# Tuning the density of GaInCu2O4 (C2/m) by pressure

The question is which pressure brings the density of GaInCu2O4 (C2/m) to 6.27 g/cm³, within 0.02 g/cm³. Each run uses MACE-MPA-0 in MACE 0.3.16. Available settings for runs: 0, 2.5, 5 and 7.5 GPa, and none in between.

Run one: 0 GPa, with 6.04 g/cm³. It is known that pressure raises the density. With the current value too low, the next setting is 5 GPa, giving 6.27 g/cm³. That is close enough to 6.27 g/cm³, within tolerance, so no further run is made.